I search 12 crystals of space group P4/mmm that contain oxygen for a minimum direct gap of 2.99 eV, within 0.07 eV. Each candidate gets its own PBE calculation in SIESTA 5.4.2.

The formation energy of each candidate is known from earlier calculations and appears in the table below.

```
candidate    formation energy (eV/atom)
CaHf2PbO6                       −2.9525
SrTi2PbO6                       −2.8414
Ba2TaGaO6                       −2.7761
NaCa2Nb3O10                     −2.7872
SrSi2PbO6                       −2.2851
KYTi2O6                         −3.1654
BaHf2PbO6                       −3.0066
LaAl2BiO6                       −2.7978
KYSn2O6                         −2.0615
LuAl2BiO6                       −2.6787
Ba2SrZr3O9                      −3.4102
La2ScAlO6                       −3.3886
```

Among crystals of space group P4/mmm that contain oxygen, a higher formation energy mostly goes with a smaller minimum direct gap, according to earlier results. That guides which candidate I try.

For KYTi2O6, the first candidate, the minimum direct gap comes out at 2.05 eV. Too low, so I move to a lower formation energy. Ba2SrZr3O9 has −3.4102 eV/atom and comes out at 3.40 eV. A straight line through the last two results puts the target at a formation energy of about −3.3359 eV/atom. Of the crystals left, La2ScAlO6 comes nearest (−3.3886 eV/atom), and it gives 2.94 eV. This meets the target 2.99 eV within the tolerance, and the search ends with this crystal.